For SiC3 (P-4m2), the band gap should reach 1.746 eV, within 0.040 eV. The biaxial strain in the (001) plane needed is found with G0W0@PBE in VASP 6.6.1. Relaxation of the structures was done separately, with PBEsol. Calculations are available only at -2, -1, 0, +1 and +2 %.

Starting at 0 %, the value is 2.128 eV.
This is too high, and one run does not show which way to go, so a second run follows at -2 %. It gives 1.742 eV.
That is close enough to 1.746 eV. The search needed two runs in all.
Interpolation between the runs puts exactly 1.746 eV at about -1.98 %.